Among 14 crystals that contain germanium, a crystal with a Debye temperature of 910.12 K, within 10.00 K, was sought. The Debye temperature was calculated for one candidate at a time with r2SCAN in GPAW. Earlier calculations give the following values of the volume per atom for the candidates.

```
candidate,structure,volume per atom (Å³)
CaMgGe,half-Heusler,25.84
GeSn,wurtzite,28.68
Be2SiGeAs4,I-4,19.42
Si5Ge,P3m1,20.62
SrLi2GeS4,I-42m,21.14
SiGe,NiAs type,17.85
SiGe,P-6m2,21.45
Ga2CdGeAs4,I-42m,24.02
CsGeCl3,cubic perovskite,28.96
CoGe,P2_13,12.02
CsGeBr3,cubic perovskite,34.22
GeSiC2,P3m1,11.67
Mg4SiGe,P4/mmm,21.40
Ga4Ge2SeS,I-4,22.99
```

Within crystals that contain germanium, earlier results link a larger volume per atom to a lower Debye temperature in most cases. The candidates were chosen on this basis. Starting with CoGe, the Debye temperature comes out as 448.12 K. To raise the result, a candidate with a smaller volume per atom was selected: GeSiC2, with 11.67 Å³. It gives 913.70 K. This crystal is the one sought, and the search ends after two runs.